### Screening crystals that contain silicon by their band gap

Here is our question. Which of 13 crystals that contain silicon has a band gap of 4.62 eV, within 0.20 eV? We calculate the band gap for one candidate at a time, using HSE03 in the unnamed plane-wave code. The crystal structures were relaxed before these calculations. This was done with another method, PBEsol. We already know the mean atomic mass of each candidate. They are shown in the table below.

```
candidate,mean atomic mass (u)
ZnSiN2 (Pna2_1),30.4
Co2SiGe (P2_1),54.6
Si3Ge2Sn (Cm),58.0
TiSi2O6 (C222),22.2
MgSiN2 (Pna2_1),20.1
Mg2TiSiO6 (R3),22.1
Cd4SiGeO8 (I-4),48.5
ZrSiGe2O8 (Cmm2),32.7
LuScSi2O7 (C2),35.3
Mg2SiSnO6 (R3),29.1
Si2SnO6 (C222),30.1
Si3As4 (P31c),54.8
SiO2 (P4_12_12),20.0
```

Earlier work on crystals that contain silicon gives us a hint. If the mean atomic mass is higher, the band gap is mostly smaller. We follow this hint when choosing. We start with Si3Ge2Sn. The calculation gives 0.58 eV. This result is too low. So we pick a crystal with a lower mean atomic mass. We choose ZrSiGe2O8, whose mean atomic mass is 32.7 u. It gives 3.86 eV. A straight line through the last two results puts the target at a mean atomic mass of about 26.8 u. Of the remaining candidates, Mg2SiSnO6 comes nearest (29.1 u), and it gives 5.08 eV. A linear estimate from the last two results places the target near a mean atomic mass of 30.5 u. The closest remaining candidate is ZnSiN2, at 30.4 u, giving 4.68 eV. Here we have found the crystal we were looking for. No more candidates need checking.